### Minimum direct gap of SiGe (P3m1) as a function of pressure

This section determines, by LDA calculations in CP2K, the pressure that brings the minimum direct gap of SiGe (P3m1) to 0.929 eV within 0.010 eV. Calculations are available only at the following settings: 0, 1.5, 3, 4.5 and 6 GPa.

At 0 GPa the calculation yields 0.848 eV. An extreme setting was used first and gave a value below the target. The search is thus confined to the settings on the opposite side, of which 1.5 GPa is taken next. It yields 0.905 eV.

The last step moved in the right direction but not far enough, so the next run is at 3 GPa, further on. It gives 0.960 eV. Between the neighbouring settings 1.5 GPa and 3 GPa the result passes 0.929 eV, yet both results lie outside the tolerance. The best available setting is 1.5 GPa, giving 0.905 eV. A linear estimate puts the target at roughly 2.2 GPa.